## A target longitudinal speed of sound among crystals that contain yttrium

Among 12 crystals that contain yttrium, we look for one with a longitudinal speed of sound of 2.469 km/s ± 0.100 km/s. Candidates are calculated one by one with SevenNet-0 in SevenNet.

The mean atomic mass of each candidate is already known:

\begin{tabular}{lrr}
\hline
candidate & structure & mean atomic mass (u) \\
\hline
YSc3ZrHfO10 & Cm & 40.84 \\
Y3Al2InN6 & P3m1 & 43.30 \\
YPb3 & Cu3Au type & 177.63 \\
YGa3N4 & Pm-3m & 44.26 \\
YTaO4 & P2\_1 & 55.64 \\
YInCd2O5 & P6\_3/mmc & 56.50 \\
YAlInN3 & P3m1 & 45.45 \\
YScIn & P3m1 & 82.89 \\
YCuO3 & cubic perovskite & 40.09 \\
YbYAl2O6 & P-3m1 & 41.19 \\
YAlO3 & P3m1 & 32.78 \\
Y3GaN4 & R-3m & 49.06 \\
\hline
\end{tabular}

In earlier results for crystals that contain yttrium, mean atomic masses and longitudinal speeds of sound mostly move in opposite directions. A higher mean atomic mass thus suggests a lower longitudinal speed of sound. YCuO3 is calculated first and gives 6.959 km/s. The value exceeds the target, so the choice moves to a higher mean atomic mass. YPb3 (177.63 u) gives 2.433 km/s. This crystal meets the target 2.469 km/s, and the search ends.